The aim here is to find the biaxial strain in the plane normal to [001] at which TlBiS2 (R-3m) has a pressure of 1.22 GPa, within 0.06 GPa, using PBE calculations in the unnamed code. The workflow supports runs at the following settings only: -3, -2.4, -1.8, -1.2 and -0.6 %.

At -1.8 %, the initial run yields 0.91 GPa.
Because stretching a crystal lowers the pressure in it and the current value is too low, the workflow selects -3 % as the next setting. It returns 1.57 GPa.
The last two runs, joined by a straight line, point to about -2.36 %. Running at the nearest available setting, -2.4 %, gives 1.24 GPa.
As this falls within the tolerance, the search is complete after three runs.